The question is at which share of P replaced by N the density of ZrP (rock salt) reaches 5.643 g/cm³, within 0.090 g/cm³. Calculations with PBEsol in VASP answer it. No runs can be made at settings other than 0, 25, 50, 75 and 100 %.

The first run is made at 50 %. It gives 6.278 g/cm³. The value is too high. A single run cannot show the direction. So a second run is made at 25 %, giving 5.918 g/cm³.

A straight line through the last two runs reaches the target at about 6 %. The nearest available setting is 0 %. It gives 5.652 g/cm³. The condition is fulfilled. No further runs are needed.

The following table gives every run described so far. The rows follow the order in which the runs were made.

```
share replaced (%)  density (g/cm³)
50                            6.278
25                            5.918
0                             5.652
```